We want the number of layers that brings the electron affinity of WTe2 (P6_3/mmc) to 3.63 eV, to within 0.01 eV. Calculations with PBE+rVV10L in VASP are used to find it. The crystal structures were relaxed beforehand with rev-vdW-DF2, a different method from the one used for these values. Runs are limited to 1, 2, 3 and 4 layers, and no other setting can be chosen.

The first run, at 2 layers, gives 3.67 eV. The result lies above the target. A second run at 4 layers is needed to find the direction, and it gives 3.78 eV. The direction was wrong, so we go to the other side, to 1 layer, and obtain 3.63 eV. This meets the target within the tolerance, and the search is complete after three runs.